Goal: a volume per atom of 12.61 Å³ ± 0.02 Å³ for Mo2C (CdI2 type), by varying the biaxial strain in the (10-10) plane. Calculations: WC, SIESTA. The search is restricted to the settings -1.5, -0.75, 0, +0.75 and +1.5 %.

Start at 0 %, which gives 12.37 Å³. The value is too low. Since stretching a crystal usually gives it more volume, the next setting is +0.75 %, which gives 12.49 Å³. A straight line through the last two runs reaches the target near +1.50 %. The nearest available setting, +1.5 %, gives 12.61 Å³. This is within the tolerance of the target, so the search ends.